Calculations with PW91 in SIESTA are run on one candidate at a time to find which of 12 crystals of three elements has a band gap of 3.0 eV, within 0.1 eV. Known values of mean atomic mass for all candidates are as follows.

```
candidate         structure  mean atomic mass (u)
Au2PbO4              I4_1/a                 95.02
ZrHfC2                 R-3m                 73.43
MnNiCl4                Cmmm                 42.57
Ti2N2O               Cmc2_1                 27.95
AlInAs2                 R3m                 72.91
CsHgBr3    cubic perovskite                114.64
GeCO4                    Cc                 24.77
TaCuO3                 R-3c                 58.50
Sc3InN4              P4/mmm                 38.21
LiPd2Sb             Heusler                 85.39
HfNiSi         half-Heusler                 88.42
MgZn2O3              P6_3mc                 33.84
```

The choice is guided by earlier results for crystals of three elements: where the mean atomic mass is higher, the band gap is mostly smaller.

The first candidate is AlInAs2, with a band gap of 0.3 eV. Below target. Next is GeCO4, whose mean atomic mass is lower, at 24.77 u. It returns 3.1 eV. That matches the target of 3.0 eV within the tolerance, so this is the crystal looked for, found after two runs.